# Finding the share of Se replaced by S at which Zn3Be2Te3Se2 (R3m) attains a chosen band gap

I sought the share of Se replaced by S at which the band gap of Zn3Be2Te3Se2 (R3m) reaches 0.84 eV within 0.02 eV, using revPBE calculations in VASP. I took the crystal structures from earlier relaxations performed with PBE. Calculations can be carried out only at the following settings: 0, 25, 50, 75 and 100 %.

The initial calculation at 75 % resulted in 0.62 eV. With the result below the target and no direction yet known, I tried 25 % next, which gave 0.85 eV. This is close enough to 0.84 eV to fall within the tolerance, so no further runs were needed.